**Strain along [010] under uniaxial stress required for a target minimum direct gap in WMoO6 (Amm2)**

For WMoO6 (Amm2), the strain along [010] under uniaxial stress is sought at which the minimum direct gap equals 3.947 eV to within 0.010 eV. The runs are done with PBE0@PBE in GPAW 26.7.0. All calculations use crystal structures relaxed previously with PBE. The available settings are limited to -1.5, 0, +1.5 and +3 %.

The run at -1.5 % comes first and gives 3.689 eV. The starting setting lay at the limit of the range, and its value was below the target. All remaining candidates lay on one side of it. +1.5 % was tried next and gave 3.842 eV. A straight line through the last two runs reaches the target at about +3.6 %. The nearest available setting, +3 %, gives 3.942 eV. The target of 3.947 eV is met within the tolerance, and the search is complete.